# Pressure as a means of setting the band gap of Ga2SeS (P-6m2)

The aim is to determine the pressure for which Ga2SeS (P-6m2) attains a band gap of 1.53 eV, within a tolerance of 0.01 eV. The calculations are carried out in the unnamed code with r2SCAN+rVV10. Calculations are available only at the following settings: 0, 1, 2 and 3 GPa.

Starting at 0 GPa, the value obtained is 1.65 eV. At the extreme setting used first, the value was too high. This leaves only the settings on one side to be tried. The run at 2 GPa gives 1.44 eV.

A linear estimate based on the last two results places the target near 1.1 GPa. The closest setting that can be used is 1 GPa, and it yields 1.53 eV. This value meets the target of 1.53 eV within the tolerance, which concludes the search.

The runs described above are listed below in the order in which they were carried out.

| pressure (GPa) | band gap (eV) |
|---|---|
| 0 | 1.65 |
| 2 | 1.44 |
| 1 | 1.53 |